Identifying, among crystals that contain oxygen, a crystal of given refractive index

The aim is to identify, among 8 crystals that contain oxygen, a crystal whose refractive index is 2.121 within 0.030. Candidates are calculated sequentially with PBE, using VASP 6.6.1. The table below lists the band gap of each candidate, taken from earlier calculations.

<table>
<tr><th>candidate</th><th>band gap (eV)</th></tr>
<tr><td>CuScO2 (P3m1)</td><td>1.3</td></tr>
<tr><td>SiGeSnO6 (P1)</td><td>2.9</td></tr>
<tr><td>ZrTiO4 (I4_1md)</td><td>2.3</td></tr>
<tr><td>Hf2SiSnO8 (Cmm2)</td><td>2.7</td></tr>
<tr><td>ZrHfCd2O6 (R3)</td><td>2.3</td></tr>
<tr><td>Zr2SiSnO8 (I-4m2)</td><td>3.4</td></tr>
<tr><td>SiAs2O7 (P6_3/m)</td><td>2.9</td></tr>
<tr><td>GeO2 (C222_1)</td><td>3.2</td></tr>
</table>

Earlier results for crystals that contain oxygen show that those with a larger band gap mostly have a lower refractive index. This guides the choice of candidates. The search begins with GeO2, which gives 1.663. With the value too low, the next choice is ZrTiO4, whose band gap of 2.3 eV is smaller. The calculation gives 2.521. From the last two results, a linear estimate locates the target at a band gap of about 2.7 eV. Hf2SiSnO8, at 2.7 eV, is the closest candidate left and gives 2.119. This lies within the tolerance, which identifies this crystal as the one sought.